Calculations with LDA in SIESTA are used to find the biaxial strain in the (010) plane at which W3MoS8 (Pmm2) has a density of 7.656 g/cm³. A deviation of up to 0.020 g/cm³ is accepted. Only -3.6, -2.4, -1.2 and 0 % are possible as settings for the runs.

The first setting is 0 %, and it gives 7.375 g/cm³. So far the result is too low. It is known that stretching a crystal usually lowers its density. This points to −1.2 % as the next setting, which gives 7.518 g/cm³. A linear estimate from the last two runs points to about −2.4 %. The closest setting on offer is −2.4 %. It gives 7.667 g/cm³. That lies within the tolerance around the target of 7.656 g/cm³. The search stops here.